Our search covers 14 crystals with the Heusler structure. The target is a Young's modulus of 313.28 GPa with a tolerance of 10.00 GPa. Each step is one calculation with PET-MAD-S 1.6 in UPET 0.3.1.

We start from values found in earlier calculations. The following table gives the volume per atom for each candidate.

```
candidate  volume per atom (Å³)
RuWMo2                     15.3
LiInAg2                    17.9
Al2CoRu                    12.3
Sr2AuP                     26.4
LaAlHg2                    24.0
TaAlRu2                    14.5
LiIn2Rh                    16.8
InCuAu2                    16.9
Li2AlIn                    17.3
AlCuRu2                    13.0
NbAlRu2                    14.6
TiTaMo2                    16.4
Cu2AgRh                    13.5
AgRu2W                     14.7
```

We can make use of earlier results for crystals with the Heusler structure. In those, the volume per atom and the Young's modulus mostly move in opposite directions, so a larger volume per atom points to a lower Young's modulus. The search opens with NbAlRu2, whose Young's modulus turns out to be 288.78 GPa. We are below the target, so the next crystal should have a smaller volume per atom. Cu2AgRh fits, with 13.5 Å³, and gives 109.19 GPa. With Cu2AgRh we moved away from the target, not toward it. The volume per atom is a guide, not a rule, so the search continues. We are below the target, so the next crystal should have a smaller volume per atom. Al2CoRu fits, with 12.3 Å³, and gives 314.38 GPa. The result lies within the tolerance, so we have found the crystal we wanted after three runs.